The question considered is which pressure brings the volume per atom of ZnGaHgSb2 (P2/m) to 22.71 Å³, with a tolerance of 0.20 Å³. It is answered by PBE calculations in VASP. Results exist for the settings 0, 2, 4 and 8 GPa only. Intermediate settings were not computed.

The search begins at 0 GPa, where the result is 26.68 Å³. As pressure lowers the volume per atom, and the value obtained so far was too high, the search continued with 2 GPa. The result was 25.35 Å³. The last step moved in the right direction but not far enough. The next run, at 4 GPa, gives 24.33 Å³. A linear estimate from the last two results places the target near 7.2 GPa. The closest setting, 8 GPa, gives 22.82 Å³. This is within the tolerance, and the search ends here.